Picking a candidate from crystals of space group Imm2 by band gap

This memo tracks a search through 9 crystals of space group Imm2 for a band gap of 0.96 eV, within 0.10 eV. Each candidate is run separately with r2SCAN+D4 in VASP. The crystal structures had been relaxed beforehand with PBEsol. Here is the known mean atomic mass for every candidate.

| candidate | mean atomic mass (u) |
|---|---|
| Ga2InSbN2 | 67 |
| Ga3As2N | 62 |
| AlIn2SbAs2 | 88 |
| Al2GaAs3 | 58 |
| AlB2N3 | 15 |
| AlGa2N3 | 35 |
| Zn3Hg2SeS4 | 80 |
| BaSrCuO3 | 56 |
| AlIn2N3 | 50 |

For crystals of space group Imm2, earlier results point to a trend: as the mean atomic mass goes up, the band gap mostly goes down. So a higher mean atomic mass suggests a smaller band gap, and we pick accordingly.

First up is AlGa2N3, with a band gap of 2.95 eV. The result is above target, so a higher mean atomic mass is called for. Ga2InSbN2 has 67 u and comes out at 0.00 eV. We fell short, so the next pick has a lower mean atomic mass. That is AlIn2N3, with 50 u, giving 0.96 eV. The search is done, since this crystal is the match. Total: three runs.